## Selecting from crystals of space group P-3m1 by maximum zone-centre phonon frequency without LO shift

Using PBE+D3(BJ) in the unnamed plane-wave code, we calculate the maximum zone-centre phonon frequency without LO shift of 13 crystals of space group P-3m1 one at a time until we find one that reaches 385.88 cm⁻¹ within 5.00 cm⁻¹. For each candidate the mean atomic mass is already known, as the following table shows.

| candidate | mean atomic mass (u) |
|---|---|
| Nb2SnS6 | 55.21 |
| Lu2SeS2 | 98.61 |
| SnSeS | 76.58 |
| HfSnS4 | 70.91 |
| Ti2SnS6 | 45.20 |
| PtP2 | 85.68 |
| Y2SeS2 | 64.18 |
| PtPb2 | 203.16 |
| Mo2TeSe3 | 92.74 |
| ZrWS4 | 67.22 |
| V2Se3S | 61.81 |
| HfTiTe4 | 122.79 |
| W2TeSe3 | 122.03 |

Within crystals of space group P-3m1, earlier results show that a lower maximum zone-centre phonon frequency without LO shift is mostly found together with a higher mean atomic mass, and we let this guide the choice.

1. Our first choice is Y2SeS2, for which we obtain 303.18 cm⁻¹.
2. To raise the result, a candidate with a lower mean atomic mass is selected: Ti2SnS6 (45.20 u), giving 382.24 cm⁻¹.

That falls within the tolerance, so the search ends here with this crystal after two runs.